**Setting the minimum direct gap of Ga2O3 (C2/m): a search over biaxial strain in the (010) plane**

The question is which biaxial strain in the (010) plane brings the minimum direct gap of Ga2O3 (C2/m) to 1.937 eV, within 0.007 eV. Calculations with PBE in Quantum ESPRESSO answer it. Runs are available only at -0.5, 0, +0.5 and +1 %.

The search begins at 0 %, with a result of 2.030 eV. The value is too high, and one run does not show the direction. A second run at -0.5 % gives 2.072 eV. A straight line through the last two runs reaches the target at about +1.11 %. The nearest available setting, +1 %, gives 1.940 eV. This meets the target of 1.937 eV within tolerance, so no further runs are needed.